The Drude plasma energy of crystals of space group I4/mmm that contain gallium and the choice of a crystal

A Drude plasma energy of 4.698 eV, within 0.050 eV, is sought among 8 crystals of space group I4/mmm that contain gallium, calculating the candidates one by one with PBEsol in the unnamed code. The volume per atom of each candidate, known from earlier calculations, is listed below.

```json
[
  {"candidate": "NbGa3", "volume per atom (Å³)": 15.44},
  {"candidate": "ZrGa3", "volume per atom (Å³)": 16.85},
  {"candidate": "SrGa4", "volume per atom (Å³)": 20.53},
  {"candidate": "Sc2GaC2", "volume per atom (Å³)": 13.40},
  {"candidate": "V2Ga", "volume per atom (Å³)": 13.45},
  {"candidate": "TiGa3", "volume per atom (Å³)": 15.21},
  {"candidate": "TiGa2", "volume per atom (Å³)": 15.78},
  {"candidate": "Ti2GaCu", "volume per atom (Å³)": 14.44}
]
```

Among crystals of space group I4/mmm that contain gallium, a larger volume per atom has mostly come with a higher Drude plasma energy in earlier results, which guides the selection. The calculation for V2Ga, taken first, yields 3.902 eV. The result is too low, which points to a larger volume per atom. The next candidate is therefore NbGa3, with a volume per atom of 15.44 Å³, and it gives 2.296 eV. Against expectation from the volume per atom, the result for NbGa3 lies further from the target. Further candidates follow. Since the result is too low, SrGa4 is taken next, with its larger volume per atom of 20.53 Å³. It gives 4.714 eV. The result meets the target of 4.698 eV within the tolerance, so this is the crystal sought.